I search 11 films with (001) faces that contain silicon for a work function of 4.21 eV ± 0.02 eV, calculating one candidate after another with PBE in the unnamed plane-wave code. Earlier calculations give the mean nearest-neighbour distance of each candidate:

| candidate | crystal structure | film | mean nearest-neighbour distance (Å) |
|---|---|---|---|
| ZrSi2(001) | Cmcm | 3.7 Å | 2.49 |
| NiPdSi2(001) | P2_1/m | 11.8 Å | 2.33 |
| CoIrSi2(001) | P2_1 | 4.6 Å | 2.33 |
| Ta2NbSi2Ge4(001) | C222 | 13.4 Å | 2.64 |
| CoNiSi2(001) | P2_1 | 8.9 Å | 2.31 |
| TiSiGe(001) | C2/c | 6.5 Å | 2.57 |
| Pd2SiGe(001) | P2_1 | 21.4 Å | 2.47 |
| RuSi(001) | P2_13 | 16.6 Å | 2.40 |
| Ni2RuSi6(001) | Immm | 11.7 Å | 2.37 |
| TiSi(001) | Pnma | 10.0 Å | 2.47 |
| HfTiSi4(001) | C2/m | 21.7 Å | 2.52 |

Within films with (001) faces that contain silicon, earlier results link a larger mean nearest-neighbour distance to a smaller work function in most cases. I let this steer the search.

The first candidate is Ni2RuSi6(001), and its work function comes out as 4.92 eV.

Too high. I pick TiSiGe(001), with a larger mean nearest-neighbour distance of 2.57 Å, and get 3.93 eV.

From a straight line through the two latest results, the target lies near a mean nearest-neighbour distance of 2.51 Å. HfTiSi4(001), with 2.52 Å, is closest and gives 4.22 eV.

The result is close enough to 4.21 eV. I take this crystal as the answer.